For TaVO5 (P2_1/m) I wanted the thickness of a film with (010) faces at which the mean nearest-neighbour distance reaches 1.8081 Å, within 0.0010 Å. I searched for it with PET-OMat-S+D3(BJ) calculations in UPET. The available settings are 3.7, 5.6, 7.4 and 9.3 Å. No runs are possible between or beyond these values.

I began with a run at 5.6 Å and got 1.7937 Å. The result lies below the target, but one run says nothing about the direction, so I added a run at 9.3 Å. That gave 1.8084 Å. This run meets the target. The answer is 9.3 Å, with 1.8084 Å, found in two runs.